# Cd4TeSeS2 (Amm2): finding the share of Cd replaced by Hg that gives the wanted formation energy

I want to know at which share of Cd replaced by Hg the formation energy of Cd4TeSeS2 (Amm2) reaches -0.3440 eV/atom, within 0.0200 eV/atom. I answer this with PET-OMat-S calculations in UPET. The available runs cover 0, 25, 50, 75 and 100 % and nothing in between.

I start at 0 % and get -0.5693 eV/atom.
My first run used a setting at one end of the available range, and the value came out too low. That left only the settings on one side. I ran 50 % next, and it gave -0.3470 eV/atom.
This lies close enough to the target of -0.3440 eV/atom, and I stopped after two runs.